Sought: the biaxial strain in the (0001) plane that brings the strain normal to the plane of NiPdO2 (R-3m) to −0.308 %, within 0.060 %. Each run uses r2SCAN-L in VASP. The available settings are -1, -0.5, +0.5 and +1 %. No other setting can be run.

Starting at +1 %, the result is −0.560 %.

It is known that a crystal that is stretched in a plane usually gets thinner across it. Because the current value is too low, the next run used +0.5 % and obtained −0.278 %.

This is within the tolerance. The search is complete after two runs.